## Setting the band gap of LuYO3 (P3m1) through the biaxial strain in the (0001) plane

The task was to find, by calculation with PBE in SIESTA, the biaxial strain in the (0001) plane at which LuYO3 (P3m1) has a band gap of 3.98 eV within 0.01 eV. Keep in mind that we can run it at -1, 0, +1 and +2 %, and at no other setting.

The first run was at 0 %, with a result of 4.04 eV. This is above the target, but a single run doesn't show which way to move. A second run at +1 % gave 4.01 eV. The linear estimate from the two latest runs is about +2.0 %. At +2 %, the nearest setting available, the result was 3.98 eV. This result is close enough to 3.98 eV, so no further runs are needed. The search took three runs in total.